At which strain along [100] under uniaxial stress does the volume per atom of Cd3TeS2 (Cmc2_1) come to 28.606 Å³, within 0.010 Å³? We determine this with r2SCAN in VASP. Calculations are possible at 0, +1.2, +2.4 and +3.6 % and at no intermediate or further settings.

We start at 0 % and obtain 28.376 Å³.

So far the result is too low, and stretching a crystal usually gives it more volume. The search therefore continues with +1.2 % and obtains 28.466 Å³.

Drawing a straight line through the last two results, we expect the target at about +3.1 %. The nearest setting, +3.6 %, yields 28.608 Å³.

With this value inside the tolerance, no further run is needed.